Search among 12 films that contain cadmium for a surface energy of 0.275 J/m², within 0.010 J/m². Method: PET-OMat-S+D3(BJ) in UPET, one candidate per run.

The table below lists the mean nearest-neighbour distance of every candidate, taken from earlier calculations.

| candidate | crystal structure | film | mean nearest-neighbour distance (Å) |
|---|---|---|---|
| CdHg2Te3(010) | Imm2 | 20.8 Å | 2.8093 |
| Zn3CdS4(11-20) | P3m1 | 9.8 Å | 2.3251 |
| MgCdTe2(11-20) | P3m1 | 4.5 Å | 2.7566 |
| CdSe(10-10) | wurtzite | 3.7 Å | 2.5983 |
| Zn2CdSeS2(11-20) | P3m1 | 5.9 Å | 2.3570 |
| CdHgSeS(11-20) | R3m | 8.5 Å | 2.5287 |
| CdS(110) | zinc blende | 10.5 Å | 2.5048 |
| Cd2HgTe2Se(11-20) | P3m1 | 9.0 Å | 2.7070 |
| ZnCdTe2(11-20) | P3m1 | 6.8 Å | 2.6811 |
| ZnCd2SeS2(100) | Imm2 | 8.1 Å | 2.3941 |
| Cd5Te4Se(11-20) | R3m | 9.1 Å | 2.7423 |
| MgCd4TeS4(100) | I-4m2 | 6.4 Å | 2.5104 |

Earlier results for films that contain cadmium show that those with a larger mean nearest-neighbour distance mostly have a lower surface energy. This guides the choice of candidates.

The search begins with MgCd4TeS4(100), which gives 0.552 J/m². Too high. Next is CdHg2Te3(010), with the larger mean nearest-neighbour distance of 2.8093 Å, giving 0.270 J/m². This crystal is the one sought. Search complete.